One by one, 16 crystals that contain titanium can be calculated with rVV10 in the unnamed plane-wave code. The question is which of them has a Young's modulus of 241.68 GPa, within 8.00 GPa.

Each candidate's mean nearest-neighbour distance has been calculated before. The values are as follows.

```
candidate           mean nearest-neighbour distance (Å)
ZrTiSe2S4 (Pm)                                   2.3900
TiNbSe (P4/nmm)                                  2.6934
Zr3TiTe8 (R-3m)                                  2.8787
ZrTiSe2S2 (P3m1)                                 2.5638
TiN (rock salt)                                  2.1357
Ti3WTe8 (P-6m2)                                  2.8060
TiSn2Te2S4 (C2/m)                                2.6065
TiGeSe4 (P2/m)                                   2.5933
TiMoTe4 (P-6m2)                                  2.7908
Sr2TiSnO6 (P4/mmm)                               2.1495
Ba2TiRuO6 (P4/mmm)                               2.1732
TiSnSe2S2 (P3m1)                                 2.5868
TiPdS4 (P2/m)                                    2.4451
Zr2TiTe6 (C2/m)                                  2.8708
TiGaCl6 (R3)                                     2.4184
TiSn2TeSeS4 (Cm)                                 2.5728
```

A pattern from earlier results for crystals that contain titanium helps here: those whose mean nearest-neighbour distance is larger mostly have a Young's modulus that is lower.

Calculated first, TiN yields a Young's modulus of 441.35 GPa. That is too high, so the next candidate should have a larger mean nearest-neighbour distance: ZrTiSe2S2, at 2.5638 Å. It gives 55.85 GPa. A linear estimate from the last two results points to a mean nearest-neighbour distance near 2.3574 Å. The closest remaining candidate is ZrTiSe2S4, with 2.3900 Å, and its result is 59.02 GPa. The result is too low. Aiming higher, we pick a candidate with a smaller mean nearest-neighbour distance, namely Sr2TiSnO6 with 2.1495 Å, and obtain 241.47 GPa. That matches the target of 241.68 GPa within the tolerance, so the search ends with this crystal.